# Tuning the in-plane stress of GaIn2AuP4 (Pmm2) by biaxial strain in the (100) plane

Using VASP 6.6.1 with PBEsol, we change the biaxial strain in the (100) plane for GaIn2AuP4 (Pmm2) until its in-plane stress lies within 0.3 GPa of -2.9 GPa. Runs can be done only at -2.4, -1.2, +1.2 and +2.4 %.

We start at -1.2 % and obtain -1.5 GPa. The value so far is too high. Since more stretching needs more tensile stress, the next setting is -2.4 %, which gives -2.8 GPa. That meets the target -2.9 GPa within the tolerance. Search complete after two runs.